This section records a search among 13 crystals of space group R3m for one with a band gap of 2.83 eV, with a tolerance of 0.04 eV. Candidates are calculated one after another with LDA using CP2K 2026.2. The geometries were taken from an earlier relaxation with PBE. The search is guided by the mean atomic mass, known for all candidates and given below.

```
candidate    mean atomic mass (u)
Ga3PO7                      32.01
Si2GeSn                     61.88
MgZn4Se4S                   63.38
Mg2Zn2CdO5                  37.18
Zn3GaInO6                   43.33
ZnNiIN                      66.25
Ga3BiO7                     48.19
AlBSbAs                     58.62
Al3InP4                     39.96
Al3Ga2As5                   59.50
Al3InAs4                    61.93
Al2Ga2SbAs3                 67.49
Al3InSb4                    85.35
```

The choice is guided by earlier results for crystals of space group R3m: within that group, those with a higher mean atomic mass mostly show a smaller band gap. First, Al3Ga2As5 is calculated, giving a band gap of 0.70 eV. That falls short, so the next candidate is Ga3PO7, with a lower mean atomic mass of 32.01 u. The calculation gives 2.86 eV. The search therefore ends here, after two runs, with this crystal as the answer.